Among 11 crystals of three elements, a crystal is sought whose minimum direct gap equals 0.42 eV to within 0.10 eV. Candidates are calculated one after the other with r2SCAN+SOC in the unnamed plane-wave code. The calculations were performed on structures relaxed beforehand with PBEsol.

The following table gives the mean atomic mass of every candidate, which is known in advance.

| candidate | structure | mean atomic mass (u) |
|---|---|---|
| Y3InN4 | C2/m | 55 |
| ZnGeO3 | R-3 | 37 |
| CsLaS2 | R-3m | 84 |
| Al2BiSb | R3m | 96 |
| ZnSnO3 | R-3 | 46 |
| CaMg2Sb2 | P-3m1 | 66 |
| K2TeCl6 | Fm-3m | 46 |
| CsPbI3 | cubic perovskite | 144 |
| Li7TaO6 | R3 | 23 |
| MgCdSe2 | P3m1 | 74 |
| ZnCdSe2 | R3m | 84 |

The choice is guided by earlier results for crystals of three elements, in which those with a higher mean atomic mass mostly have a smaller minimum direct gap.

A first calculation for CsLaS2 yields 2.88 eV. As the value exceeds the target, the next candidate is chosen with a higher mean atomic mass. This is CsPbI3 (144 u), which yields 0.28 eV. The result lies below the target. Moving to a lower mean atomic mass, the next candidate is Al2BiSb, at 96 u, and it gives 0.42 eV. Having reached the target after three runs, the search ends with this crystal.